Runs with PET-OMat-S in UPET are used to find the biaxial strain in the (0001) plane at which the in-plane stress of Al3GaSb4 (R3m) equals -0.904 GPa within 0.200 GPa. Calculations are available only at the following settings: -1.5, -0.75, +0.75 and +1.5 %.

The search begins at +0.75 %, with a result of 0.793 GPa.
The value so far is too high. Since more stretching needs more tensile stress, the next run moves to -1.5 %, which gives -1.720 GPa.
The last two runs, joined by a straight line, point to about -0.77 %. The run at -0.75 %, the nearest setting, gives -0.836 GPa.
Here the result meets the tolerance, and the search ends.